**Reaching a wanted lattice parameter c in Nb2As3P (C2/m) by adjusting the share of Nb replaced by Ta**

We now ask at which share of Nb replaced by Ta the lattice parameter c of Nb2As3P (C2/m) reaches 13.7647 Å, to within 0.0040 Å, and we answer this with calculations using PBE in VASP 6.6.1. The calculations, however, can be carried out only at 0, 25, 50, 75 and 100 %, so any answer has to come from among these settings.

We begin at 100 %, where the calculation yields 13.7080 Å. A value that is too low at an end of the range tells us which way to go, since settings exist on one side only. The next step is 75 %, and this run gives 13.7268 Å. The straight line through the two most recent runs crosses the target at about 25 %. Taking the closest available setting, 25 %, we find 13.7666 Å. This meets the target of 13.7647 Å within the tolerance, which brings the search to an end.

To summarise the procedure, the table lists every run described so far, in the sequence in which it was performed.

| share replaced (%) | c (Å) |
|---|---|
| 100 | 13.7080 |
| 75 | 13.7268 |
| 25 | 13.7666 |